Selection of crystals of three elements by band gap

Which of 12 crystals of three elements has a band gap of 4.224 eV, within 0.200 eV? The band gap is calculated for one candidate at a time with rSCAN in GPAW 26.7.0. Structural relaxation preceded the calculations and was done with r2SCAN. The table lists the known mean atomic mass of every candidate.

| candidate | structure | mean atomic mass (u) |
|---|---|---|
| Pd4Pt2Ge3 | Amm2 | 115 |
| Si3SnC2 | P321 | 38 |
| KSnP | P6_3/mmc | 63 |
| CsClO4 | F-43m | 39 |
| Ca3ZnO4 | P-6m2 | 31 |
| SiGeO4 | Pnc2 | 27 |
| KSnSb | P6_3mc | 93 |
| AlCuS2 | Pmn2_1 | 39 |
| Zn2AsBr | R-3m | 71 |
| VAg3Se4 | I-43m | 86 |
| Al3InO6 | Pm | 29 |
| CsPbI3 | cubic perovskite | 144 |

The choice is guided by earlier results for crystals of three elements, in which the band gap is mostly smaller where the mean atomic mass is higher.

Calculation begins with Ca3ZnO4, whose band gap is 2.526 eV.

To raise the result, SiGeO4, with a lower mean atomic mass of 27 u, is calculated next: 4.093 eV.

This meets the target of 4.224 eV within the tolerance, so the crystal is the one looked for.